The aim is to find the pressure at which the elastic constant C33 of PbTiO3 (P4mm) reaches 244 GPa, within 20 GPa. This is determined from PBEsol calculations in VASP 6.6.1. Results can be obtained for 0, 5, 10 and 20 GPa, and for no setting in between or beyond.

A first run at 0 GPa yields 52 GPa.

Starting from an extreme setting gave a value that is too low. That leaves settings on one side only, and the next run, with 10 GPa, gives 235 GPa.

The value falls inside the tolerance, which ends the search.